A search over the biaxial strain in the (100) plane for a target minimum direct gap in BiI (C2/m)

For BiI (C2/m), the task is to find the biaxial strain in the (100) plane at which the minimum direct gap comes to 0.476 eV, give or take 0.008 eV. The runs were done with rev-vdW-DF2 in VASP. Keep in mind that we can only run the calculations at -0.5, 0, +0.5 and +1 %, so the answer has to be one of those settings.

The first run, at +0.5 %, gives 0.524 eV. Too high so far. To see which way the value moves, a second run was made at +1 %, with the result 0.472 eV. That is within the tolerance, so the search stops here.